## K2Se (antifluorite): choosing the biaxial strain in the (001) plane to reach a target density

Using PBEsol in VASP, we look for the biaxial strain in the (001) plane at which the density of K2Se (antifluorite) equals 2.289 g/cm³ to within 0.009 g/cm³. We can run the calculation at -1.5, 0, +1.5 and +3 %, and at no other setting.

Our starting point is 0 %, which gives 2.361 g/cm³. The result so far is too high, and stretching a crystal usually lowers its density. On that basis the search continues with +1.5 %, which returns 2.315 g/cm³. The last two points, joined by a straight line, suggest about +2.3 %. We take the nearest available setting, +3 %, which gives 2.270 g/cm³. Between the neighbouring settings +1.5 % and +3 % the result crosses the target of 2.289 g/cm³, but neither run is within the tolerance. We therefore report the closer one, +3 %, with 2.270 g/cm³. A straight line through the two results suggests the target lies at about +2.4 %.